Setting the lattice parameter c of ZnSiN2 (P3m1) by varying the pressure

We ask at which pressure the lattice parameter c of ZnSiN2 (P3m1) reaches 5.197 Å, within 0.002 Å. We answer this with PBEsol calculations in VASP. Calculations are available only at 0, 1.5, 3 and 4.5 GPa.

At 0 GPa, the first calculation yields 5.210 Å.

The result to date is too high. The next step follows from the fact that pressure usually shortens the lattice parameters. Setting 3 GPa gives 5.186 Å.

We draw a straight line through the last two results. It reaches the target at about 1.6 GPa. At 1.5 GPa, the nearest option, we obtain 5.198 Å.

The target, 5.197 Å, is thus met within the tolerance. In total the search took three runs.